## Reaching a target transverse speed of sound for ZnTe (zinc blende) by varying the share of Zn replaced by Be

This section asks which share of Zn replaced by Be gives ZnTe (zinc blende) a transverse speed of sound of 2.188 km/s, within 0.040 km/s. Each run is a PET-OMAD-S calculation in UPET. The choice is restricted to the settings 0, 25, 50, 75 and 100 %, since runs are possible at these values only.

The search begins at 100 %, with a result of 2.741 km/s. With the first run already at an end of the range and its value too high, there was just one direction left to go. Moving that way to 50 % gave 2.389 km/s. A straight line through the last two runs reaches the target at about 21 %. The nearest available setting is 25 %, which gives 2.200 km/s. With the result inside the tolerance around the target of 2.188 km/s, the search is complete.